Goal: among 11 crystals of space group R3 that contain oxygen, find one with a band gap of 5.44 eV within 0.10 eV. The band gap is computed with HSE06 in VASP 6.6.1 for one candidate after another. The crystal structures were relaxed beforehand with LDA. The mean atomic mass is already known for every candidate and is listed below.

```
candidate	mean atomic mass (u)
MgZnSn2O6	42.31
ScAlGa2O6	30.74
ScAl2GaO6	26.46
SnPbBi2O6	83.99
MgHf2ZnO6	54.27
Mg2TiGeO6	26.51
ScIn3O6	48.54
MgZnSi2O6	24.18
AlGa3O6	33.21
MgZnGe2O6	33.09
TiPbBi2O6	76.90
```

Earlier results for crystals of space group R3 that contain oxygen show that those with a higher mean atomic mass mostly have a smaller band gap. This relation guides the choice among the candidates.

First run: ScIn3O6, giving 3.90 eV. Since the result is below the target, I picked a crystal with a lower mean atomic mass: ScAl2GaO6, at 26.46 u. It gives 6.61 eV. A straight line through the last two results puts the target at a mean atomic mass of about 35.99 u. Of the remaining candidates, AlGa3O6 comes nearest (33.21 u), and it gives 5.51 eV. This crystal meets the criterion, so I stopped after three runs.